# Dependence of the pressure of Ti (hcp) on biaxial strain in the plane normal to [001]

For Ti (hcp), the biaxial strain in the plane normal to [001] is sought at which the pressure equals −5.8 GPa, with a tolerance of 0.3 GPa. The values are obtained from calculations with r2SCAN in the unnamed code. Calculations can be performed only at the following settings: -4.32, -4.16, -3.64, -2.07, -1.73, -1.23, -0.73, +0.97, +2.28, +3.48, +3.79 and +4.66 %.

The search begins at +2.28 %, where the result is −3.1 GPa.

It is known that stretching a crystal lowers the pressure in it. As the value at this stage is too high, the search proceeds to +4.66 %, which gives −5.7 GPa.

This value lies within the tolerance, and the search concludes.